The thickness of a film with (001) faces giving TiO2 (I4_1/amd) a band gap of 1.560 eV (within 0.020 eV) is sought. Each run uses PBEsol in VASP. Runs are available only at 4.8, 7.2, 9.6 and 11.9 Å.

Initial setting 11.9 Å, result 1.377 eV.

Result of the first run is below the target. That run already sat at the limit of the range, so the search can only move one way. 9.6 Å gives 1.441 eV.

Continue further, to 7.2 Å: 1.547 eV.

This is within the tolerance around the target of 1.560 eV, so the search ends here after three runs.